**Screening crystals of four elements for a target elastic constant C13**

The target was an elastic constant C13 of 208.64 GPa, within 8.00 GPa. The candidates were 12 crystals of four elements. I calculated one at a time, with MACE-MPA-0 in MACE 0.3.16. Below is what earlier calculations give for the volume per atom of each candidate.

| candidate | structure | volume per atom (Å³) |
|---|---|---|
| Ti4In2NO | P-3m1 | 14.534 |
| Ta3CrMo2N6 | P3m1 | 10.257 |
| La2AgAu4Sn | R-3m | 23.606 |
| Mg3Zn2HgO6 | P3m1 | 13.088 |
| CaLi4Se2I2 | P4/mmm | 27.510 |
| Al2Ga2Sb3P | R3m | 27.586 |
| CsSnI2Br | P4/mmm | 46.677 |
| NaLaZr2O6 | P4/mmm | 14.365 |
| Ca2TiGeO6 | R3 | 12.235 |
| MnFeNi5Pd | P4/mmm | 11.993 |
| CeTi2Ge2Sb | P4mm | 21.377 |
| BeCdSn2As4 | I-42m | 25.732 |

For crystals of four elements, earlier results show a clear trend. A larger volume per atom usually means a lower elastic constant C13. So I picked candidates with that in mind. CsSnI2Br came first, with a result of 8.27 GPa. That is too low, so I picked a crystal with a smaller volume per atom: Ti4In2NO, at 14.534 Å³. It gave 99.01 GPa. Too low. Next was Ta3CrMo2N6, with a smaller volume per atom of 10.257 Å³. The result was 244.63 GPa. Drawing a straight line through the last two points gives a volume per atom of roughly 11.314 Å³. MnFeNi5Pd, at 11.993 Å³, is the nearest one left. It gave 141.06 GPa. The search came up empty after four runs. For a target of 208.64 GPa, the results and the search rule say the volume per atom should lie between 10.257 Å³ and 11.993 Å³. No untried candidate does. Ta3CrMo2N6 was the closest, at 244.63 GPa.